The effective hole mass of 12 crystals that contain indium is computed candidate by candidate at the WC level in GPAW until a value of 0.568 mₑ within 0.030 mₑ is obtained. Structural relaxation was performed separately, using PBE, before the properties were computed. For each candidate, the band gap obtained in earlier calculations is summarised in the table below.

| candidate | band gap (eV) |
|---|---|
| AlGa3In2N6 (Cm) | 0.96 |
| AlGa2InP4 (Cm) | 1.15 |
| In3SbS4 (I-43m) | 0.55 |
| Al2Ga3InN6 (Cm) | 1.66 |
| Al2Ga3InP6 (Pm) | 1.43 |
| Al2GaInS6 (R3) | 1.34 |
| Sr2Al3InS8 (Pm) | 2.93 |
| YGa2InN4 (Cm) | 0.57 |
| Al5GaIn6As2P10 (P1) | 0.98 |
| AlInP2 (R3m) | 1.28 |
| Sc3InO6 (Cm) | 3.24 |
| AlGaIn6P8 (P1) | 0.65 |

For crystals that contain indium, it is known from earlier results that the effective hole mass is mostly larger where the band gap is larger. This relation is applied when candidates are chosen.

For Sc3InO6, chosen as the starting candidate, the effective hole mass is found to be 2.899 mₑ. The result lies above the target, and the next candidate is therefore In3SbS4, whose band gap is smaller at 0.55 eV. A value of 0.514 mₑ is obtained. A larger band gap is sought next because the value is too low, and AlGaIn6P8, with a band gap of 0.65 eV, gives 0.162 mₑ. The result for AlGaIn6P8 moves away from the target, contrary to the rule of thumb, indicating that band gap alone does not determine the outcome. The search is continued. As the result is too low, AlGa2InP4 is calculated next, its band gap of 1.15 eV being larger. It yields 0.256 mₑ. Taking a straight line through the preceding two results, a band gap near 2.81 eV is predicted. Among the remaining crystals, Sr2Al3InS8 (2.93 eV) is nearest and yields 0.916 mₑ. The value exceeds the target, so a candidate with a smaller band gap is chosen. For Al2Ga3InN6 (1.66 eV), 0.581 mₑ is obtained. This result is within the tolerance, so this crystal was identified as the one sought.